Problem: which of 10 crystals of space group Pbcn has a maximum zone-centre phonon frequency without LO shift of 853.5 cm⁻¹ within 10.0 cm⁻¹? The maximum zone-centre phonon frequency without LO shift is calculated one candidate at a time with r2SCAN in the unnamed plane-wave code.

The mean atomic mass of each candidate, known beforehand, is given in the table.

```
candidate  mean atomic mass (u)
GeO2                         35
MgH2                          9
W2C                         127
TiO2                         27
In2O3                        56
TaAlO4                       45
HfO2                         70
ZnTe2O5                      50
SnS2                         61
SnO2                         50
```

The choice is guided by earlier results for crystals of space group Pbcn, in which a higher mean atomic mass was mostly accompanied by a lower maximum zone-centre phonon frequency without LO shift.

Starting with SnS2, the calculated maximum zone-centre phonon frequency without LO shift is 348.4 cm⁻¹. Since the value lies below the target, MgH2 is chosen for its lower mean atomic mass of 9 u. It yields 1493.1 cm⁻¹. A straight line through the last two results puts the target at a mean atomic mass of about 38 u. Of the crystals left, GeO2 comes nearest, with 35 u, and gives 820.7 cm⁻¹. A linear estimate gives about 34 u for the mean atomic mass required. Among the candidates not yet calculated, TiO2 is closest at 27 u. Its result is 822.8 cm⁻¹. The search ends without a result. From the results so far and the rule that guided the search, the wanted crystal should have a mean atomic mass between 9 u and 27 u. No untried candidate lies in this range. The closest result is that of TiO2, 822.8 cm⁻¹.